Among 15 crystals that contain tantalum, one with a density of states near the Fermi level of 1.10 states/eV per atom is sought, within 0.04 states/eV per atom. The density of states near the Fermi level comes from r2SCAN runs in VASP, one candidate after the other. Atomic positions and cells were first relaxed with PBEsol. For every candidate the mean atomic mass is known in advance:

```
candidate            mean atomic mass (u)
Ta4N5 (I4/m)                         88.2
Ta4Ge2SnC3 (P3m1)                   102.4
TaCo2Ru (P4/mmm)                    100.0
Ti2TaNbRu4 (P4/mmm)                  96.7
Ta2Co3RhRu2 (C2/m)                  105.5
YTaSi2 (Pmc2_1)                      81.5
Ta3Cu (Cu3Au type)                  151.6
TaNbSe5 (Amm2)                       95.5
TaRuO4 (Cmmm)                        57.7
TiTa3C4 (P4/mmm)                     79.8
Ta2VN3 (P-62m)                       75.8
Ta2Nb2CN3 (C2/m)                     75.2
TiTaAlC (P-3m1)                      67.0
ScTaZnRe (F-43m)                    119.4
Ta3Nb3Si2 (R32)                     109.7
```

The choice is guided by earlier results for crystals that contain tantalum: where the mean atomic mass is higher, the density of states near the Fermi level is mostly higher as well.

1. Starting with Ta2Nb2CN3 gives 0.30 states/eV per atom.
2. Below the target. Ta3Cu has a higher mean atomic mass, 151.6 u, and gives 1.09 states/eV per atom.

This crystal meets the target of 1.10 states/eV per atom, and the search ends after two runs.